We look for the strain along [001] under uniaxial stress at which the volume per atom of AlGaCu2Se4 (I-4) equals 22.436 Å³, allowing a tolerance of 0.004 Å³. The answer comes from calculations with MACE-MPA-0 in MACE. The data set covers the settings -1.5, -1, -0.5 and 0 % and no others.

We begin at 0 %, where the calculation gives 22.464 Å³.

Because stretching a crystal usually gives it more volume, a result that is too high tells us which side to search on. The next run uses −0.5 % and gives 22.436 Å³.

This meets the target within the tolerance, and the search stops after two runs.